Calculations with LAK in VASP 6.6.1 are run on 12 crystals of space group Cm that contain phosphorus in turn. The aim is a band gap of 2.2 eV. The tolerance is 0.1 eV. The crystal structures were relaxed beforehand with PBE.

The mean atomic mass of every candidate is already known and is listed below.

```
candidate    mean atomic mass (u)
AlInP2                      50.94
Al3Ga2As3P2                 50.71
Ga5SbAsPN2                  60.43
Al3AsP2                     36.30
Al4SbAs2P                   51.31
AlGa5P2N4                   41.13
Li3PSeS3                    28.37
AlIn5P2N4                   59.92
Al4Ga4P7N                   38.60
Ga5As2PN2                   55.74
Al4In4P7N                   49.88
Ga5Sb2PN2                   65.11
```

The choice of candidates is guided by earlier results for crystals of space group Cm that contain phosphorus. In these, the band gap is mostly smaller when the mean atomic mass is higher.

The first calculation is for AlGa5P2N4. The band gap is 0.6 eV. The result lies below the target. The search moves to a lower mean atomic mass. The next candidate is Li3PSeS3, with 28.37 u. It yields 3.1 eV. A straight line through the last two results puts the target at a mean atomic mass of about 32.96 u. Among the remaining candidates, Al3AsP2 comes nearest, at 36.30 u. It gives 2.2 eV. The target of 2.2 eV is met by this crystal. The search stops after three runs.